This search runs through 10 crystals that contain cobalt, one calculation at a time, until one has a density of states near the Fermi level of 0.21 states/eV per atom, within 0.03 states/eV per atom. All calculations use WC in SIESTA. These calculations start from structures that had already been relaxed, using PBE rather than the method applied here. The following table shows the mean atomic mass of each candidate, a property available before the search begins.

| candidate | mean atomic mass (u) |
|---|---|
| Hf2CoNi3Si4 (C222) | 70.4 |
| CoNi3Pd2 (Amm2) | 74.6 |
| CoAg (R-3m) | 83.4 |
| Co3Cu5Ru2 (P-6m2) | 69.7 |
| LaCoO3 (R-3c) | 49.2 |
| CoNi2Si6 (P-3m1) | 38.3 |
| CoPdSiGe (Pm) | 66.5 |
| CoRuSiGe (Pm) | 65.2 |
| Co2NiSi6 (I4/mmm) | 38.3 |
| CoRe2Si (F-43m) | 114.9 |

Previous results for crystals that contain cobalt point to a pattern. Those with a higher mean atomic mass tend to have a higher density of states near the Fermi level, and this pattern steers the search. We start with Hf2CoNi3Si4. Its density of states near the Fermi level is 0.56 states/eV per atom. This is too high, so the next candidate should have a lower mean atomic mass: LaCoO3, with 49.2 u. It gives 0.81 states/eV per atom. With LaCoO3, the value went the wrong way despite the rule of thumb. Clearly the mean atomic mass is not the only factor, and the search continues. To bring the value down toward the target, we take CoNi2Si6, with a lower mean atomic mass of 38.3 u. Its result is 0.20 states/eV per atom. This is close enough to the target of 0.21 states/eV per atom, so this crystal is the one the search was looking for, found after three runs.